Search among films that contain aluminium for a set ionisation energy

Using ABINIT with PBE, we calculate the ionisation energy of 8 films that contain aluminium one by one until one comes to 6.27 eV, within 0.10 eV. All crystals entered the calculations in structures previously relaxed with PBEsol. For each candidate, the band gap is known from earlier calculations and is shown below.

```json
[
  {"candidate": "Al3InO6(0001)", "crystal structure": "–", "film": "9 Å, In at the surface", "band gap (eV)": 2.1},
  {"candidate": "AlGa2P3(11-20)", "crystal structure": "P3m1", "film": "7.7 Å", "band gap (eV)": 1.3},
  {"candidate": "Sc5AlN6(10-10)", "crystal structure": "P31m", "film": "5.4 Å", "band gap (eV)": 0.9},
  {"candidate": "AlN(110)", "crystal structure": "zinc blende", "film": "18.6 Å", "band gap (eV)": 2.8},
  {"candidate": "Al2Si2O7(001)", "crystal structure": "C2/c", "film": "8.8 Å", "band gap (eV)": 4.8},
  {"candidate": "AlH3(010)", "crystal structure": "Pnnm", "film": "11.0 Å", "band gap (eV)": 2.9},
  {"candidate": "AlP(110)", "crystal structure": "zinc blende", "film": "7.7 Å", "band gap (eV)": 1.4},
  {"candidate": "Al2O3(0001)", "crystal structure": "R-3c", "film": "6.5 Å", "band gap (eV)": 5.1}
]
```

Earlier results for films that contain aluminium show that those with a larger band gap mostly have a higher ionisation energy. This guides the choice of candidates.

Starting with Al2Si2O7(001), we obtain 6.91 eV. To bring the value down, the next candidate has a smaller band gap. This is AlH3(010) at 2.9 eV, giving 6.27 eV. With this, the crystal that was looked for is found.